### A crystal with a target electron affinity among films with (001) faces that contain oxygen

Among 12 films with (001) faces that contain oxygen, a crystal with an electron affinity of 3.33 eV is sought, with a tolerance of 0.10 eV. Each candidate is calculated in turn, using LDA in GPAW. The geometries used here come from an earlier relaxation with r2SCAN.

For each candidate, the band gap is available from earlier calculations. The table that follows gives these values.

| candidate | crystal structure | film | band gap (eV) |
|---|---|---|---|
| SiO2(001) | rutile | 9.4 Å | 2.6 |
| HfSnO4(001) | P2_1/c | 8.0 Å | 2.2 |
| MgHf2O5(001) | Cmcm | 10.4 Å | 3.6 |
| TiO2(001) | Pbcn | 4.9 Å | 2.4 |
| BaTeO3(001) | P2_1/m | 6.8 Å | 3.7 |
| MgSiO3(001) | C2/c | 9.8 Å | 3.1 |
| MgGeO2(001) | Pnma | 5.0 Å | 2.9 |
| BaO(001) | rock salt | 13.7 Å | 2.0 |
| Al4GeO8(001) | C2/m | 7.6 Å | 1.9 |
| SiGeO4(001) | P-42_1m | 16.8 Å | 0.9 |
| Li2SO4(001) | P2_1/c | 7.9 Å | 5.8 |
| CsClO4(001) | F-43m | 4.0 Å | 5.5 |

For films with (001) faces that contain oxygen, earlier results link band gap and electron affinity. Those with a larger band gap mostly have a smaller electron affinity. This relation guides the choice.

1. SiGeO4(001) is calculated first. The result is 5.55 eV.
2. Since the result lies above the target, a crystal with a larger band gap is taken next: MgGeO2(001), at 2.9 eV, which gives 3.28 eV.

The target was 3.33 eV, and this result lies within the tolerance. This crystal is therefore the one that was sought.